The biaxial strain in the (100) plane required for a chosen in-plane stress in ZrTiSe4 (P2/m)

In this exercise, the biaxial strain in the (100) plane is varied until the in-plane stress of ZrTiSe4 (P2/m) equals -1.804 GPa within 0.300 GPa. The values are calculated with r2SCAN+D3(BJ) using VASP 6.6.1. Calculations are available only at the following settings: -2.4, -1.2, +1.2 and +2.4 %.

A first calculation at +2.4 % gives a value of 3.135 GPa. Because more stretching needs more tensile stress, a result that is too high tells us on which side of the current setting to look. The next run uses -1.2 % and yields -1.702 GPa. This value is close enough to -1.804 GPa, and the search is complete after two runs.